## Adjustment of biaxial strain in the (100) plane to reach the required band gap of Ca2SiO4 (Pnma)

Target: a band gap of 4.059 eV for Ca2SiO4 (Pnma), tolerance 0.006 eV. Variable: biaxial strain in the (100) plane. Calculations: LDA in CP2K 2026.2. The geometries used here come from an earlier relaxation with PBEsol. The set of permitted settings is -2, -1, 0, +1 and +2 %. Runs outside this set are not possible.

Run 1 at +1 %: 4.040 eV.

With the value too low and no direction yet known, the next setting is 0 %. Result: 4.069 eV. The results for the adjacent settings 0 % and +1 % enclose 4.059 eV, yet each lies outside the tolerance. The closest result belongs to 0 % and amounts to 4.069 eV. Joining the two results by a straight line gives an estimate of about +0.3 % for the target.